## Strain along [110] under uniaxial stress needed for a chosen uniaxial stress in GePbC2 (P-4m2)

The question is which strain along [110] under uniaxial stress gives GePbC2 (P-4m2) a uniaxial stress of 3.41 GPa, within 0.30 GPa. It was answered by calculations with PBEsol in Quantum ESPRESSO 7.5. Bear in mind that we can only look at -2, -1, +1 and +2 %, since those are the settings for which runs can be done here.

A first calculation at −1 % yields −1.61 GPa. The value so far is too low. Since more stretching needs more tensile stress, the next setting to try is +1 %, which gives 1.66 GPa. A straight line through the last two runs reaches the target at about +2.1 %. The nearest available setting is +2 %, which gives 3.38 GPa. The search is finished: the result lies within the tolerance, reached in three runs.

The runs described in this entry are summarised below, in the order in which they were run.

```
strain (%)  uniaxial stress (GPa)
−1                          −1.61
1                            1.66
2                            3.38
```